The question is which of 10 crystals of space group P-62m has a minimum direct gap of 0.605 eV, within 0.030 eV. The minimum direct gap is calculated with LDA in GPAW, one candidate at a time. For each candidate, the volume per atom is known from previous calculations:

```
candidate  volume per atom (Å³)
K5TeCl3                  42.334
K5SeCl3                  39.842
Mg2SnF6                  12.885
NaSrP                    23.844
K5SCl3                   38.437
NaCaP                    21.339
SrLiP                    21.107
BaLiP                    24.360
BaNaP                    26.730
CaLiP                    18.263
```

Earlier results for crystals of space group P-62m show that those with a larger volume per atom mostly have a smaller minimum direct gap. I used this to choose the candidates.

The search begins with NaSrP, whose minimum direct gap is 1.245 eV. The result is above the target, so I took BaNaP, with a larger volume per atom of 26.730 Å³. It gives 0.670 eV. Above the target. K5SCl3 has a larger volume per atom, 38.437 Å³, and gives 0.747 eV. Contrary to expectation from volume per atom, the result for K5SCl3 lies further from the target. The search continues with another candidate. Since the value is too high, the next choice is K5SeCl3, whose volume per atom is larger at 39.842 Å³. The result is 0.583 eV. That meets the target of 0.605 eV, and the search stops after four runs.